Which biaxial strain in the (001) plane brings the in-plane stress of ZrTi6N7 (C2/m) to 4.3 GPa, give or take 0.9 GPa? Runs with PBEsol in VASP settle it. The available runs cover -1.5, -0.75, +0.75 and +1.5 % and nothing in between.

A first run at -0.75 % returns -4.8 GPa. The value so far is too low. Since more stretching needs more tensile stress, the next setting to try is +1.5 %, which gives 8.7 GPa. A linear estimate based on the last two runs lands at about +0.77 %, so the next run uses +0.75 %, the nearest available setting. It gives 4.5 GPa. With the target reached within the tolerance, no further runs are needed. In total the search took three runs.